**Search over biaxial strain in the (0001) plane for a chosen band gap of AlB2N3 (P6_3mc)**

Target: a band gap of 3.719 eV for AlB2N3 (P6_3mc), within 0.010 eV. Setting varied: biaxial strain in the (0001) plane. Each run is calculated with revPBE in FLEUR. A prior relaxation with LDA provided the crystal structures for these calculations. Only the settings -0.5, 0, +0.5 and +1 % are supported for runs.

Starting at 0 %, the run returns 3.814 eV.

The value is above the target, and the direction is not yet known. A second run is made at −0.5 %, giving 3.717 eV. The result matches the target 3.719 eV within the tolerance, so no further runs are needed.